Which of the 10 crystals that contain phosphorus has a formation energy of -0.63 eV/atom, give or take 0.02 eV/atom? I checked one candidate at a time with MACE-MPA-0 calculations in MACE 0.3.16.

The table below collects the volume per atom of the candidates from earlier calculations.

| candidate | structure | volume per atom (Å³) |
|---|---|---|
| Y4PIO4 | C2/m | 18.7 |
| Co2P | antifluorite | 11.3 |
| Al6As4PN | Pm | 20.4 |
| BaZn2AsP | P3m1 | 23.7 |
| TiMnAsP | P3m1 | 15.5 |
| Zn3Si2GeP6 | C2 | 19.9 |
| Al3Sb2P | Imm2 | 26.2 |
| TaNbMo2P4 | Pmm2 | 14.8 |
| In3B2Sb4P | R3m | 26.6 |
| TaNb2AsP2 | Cm | 16.2 |

The guide here was a trend from earlier results for crystals that contain phosphorus, in which a larger volume per atom mostly comes with a higher formation energy.

I started with Al3Sb2P, which gave -0.28 eV/atom. Too high, so I picked BaZn2AsP, whose volume per atom of 23.7 Å³ is smaller. Its result was -0.64 eV/atom. That matches the target of -0.63 eV/atom, so the search among the crystals ended here after two runs.